Which of 13 point defects in crystals that contain sulfur has a change in volume per atom of 3.5 %, within 0.2 %? The change in volume per atom is calculated for one candidate at a time, with PBE+D3(BJ) in VASP. Values of the distance to the site's neighbours from earlier calculations are available for all candidates and are listed below.

```
candidate	crystal structure	defect	mean distance to neighbours (Å)
NbSbS4	P-6m2	I-doped, cell of 24 atoms	3.195
ZrGeSeS3	P3m1	8.33% P	2.545
MoS2	P6_3/mmc	6.25% As, +2% biaxial strain in the (0001) plane	2.532
ZrSnS4	P2/m	Br-doped, cell of 24 atoms	2.859
WMoS4	P-6m2	Sb-doped, −3% biaxial strain in the (0001) plane, cell of 24 atoms	2.525
PtSnSe2S2	P3m1	N-doped, cell of 24 atoms	2.172
ReSnS4	P-6m2	Cl-doped, cell of 24 atoms	2.683
TiSnTe2S2	P3m1	Ga-doped, cell of 24 atoms	2.371
ZrS2	CdI2 type	Cl-doped, cell of 27 atoms	2.689
TiMoSe2S2	P-6m2	Br-doped, cell of 24 atoms	2.643
LiTi3S6	P-3m1	Cl-doped, cell of 30 atoms	2.544
ZrW3S8	P-6m2	Cl-doped, cell of 36 atoms	2.520
PtSn2Se5S	Cm	10% As	2.646
```

Earlier results for point defects in crystals that contain sulfur show that those with a larger distance to the site's neighbours mostly have a larger change in volume per atom. This guides the choice of the next candidate.

Starting with ZrGeSeS3 with 8.33% P, the change in volume per atom is found to be −1.0 %. The result falls short of the target. The next candidate therefore has a larger distance to the site's neighbours: Br-doped ZrSnS4 (2.859 Å), which gives 2.7 %. Too low. We move to a larger distance to the site's neighbours and take I-doped NbSbS4, whose distance to the site's neighbours is 3.195 Å. The result is 5.6 %. The search is therefore concluded without a crystal that meets the target of 3.5 %. On the evidence collected and by the search rule, the distance to the site's neighbours of the wanted crystal should lie between 2.859 Å and 3.195 Å. No candidate that has not yet been computed lies in this range. Of the crystals examined, Br-doped ZrSnS4 came closest, with 2.7 %.